**A target formation energy among crystals that contain tantalum**

The aim is a formation energy of -1.7901 eV/atom, within 0.1000 eV/atom, among 10 crystals that contain tantalum. Each candidate gets its own SevenNet-0 calculation in SevenNet 0.13.0. Known mean atomic mass for all candidates:

| candidate | structure | mean atomic mass (u) |
|---|---|---|
| TiTaO4 | Cmc2_1 | 48.80 |
| Ca2LaTaO6 | Pmm2 | 49.60 |
| Hf2TaNbB8 | Pmmm | 59.78 |
| TaW2C3 | P-6m2 | 97.44 |
| TaSb3O8F4 | Fmmm | 46.89 |
| HfTa2C3 | P-3m1 | 96.07 |
| TaVSi4 | C2/m | 57.37 |
| TaV2Co6Ni3 | R-3m | 67.71 |
| Ta3V2N5 | P-6m2 | 71.48 |
| TiTaW2Mo4 | R-3m | 122.54 |

Previous data on crystals that contain tantalum link a higher mean atomic mass to a higher formation energy in most cases, and that steers which candidate comes next. A first calculation on TiTaW2Mo4 returns -0.2499 eV/atom. Above target, so the next pick is HfTa2C3, whose mean atomic mass, 96.07 u, is lower. Result: -0.7908 eV/atom. The linear estimate from the last two results is a mean atomic mass of about 47.17 u. Of the crystals left, TaSb3O8F4, at 46.89 u, is nearest, and it gives -1.8006 eV/atom. That matches the target within tolerance, and the search ends with this crystal.